This section describes a search: at which biaxial strain in the (100) plane does the mean nearest-neighbour distance of La2Ga5In5Co (I-4m2) come to 2.729 Å, within 0.001 Å? The calculations were done with r2SCAN, using the unnamed plane-wave code. For this question the available settings are -1, -0.5, 0, +0.5 and +1 %. Intermediate values cannot be run.

A first run at 0 % yields 2.744 Å. The result so far is too high, and stretching a crystal usually moves its atoms apart. On that basis the search continues with -1 %, which returns 2.728 Å.

This is within the tolerance, so the search ends here. If we interpolate between the runs, the setting for exactly 2.729 Å comes out at about -0.938 %.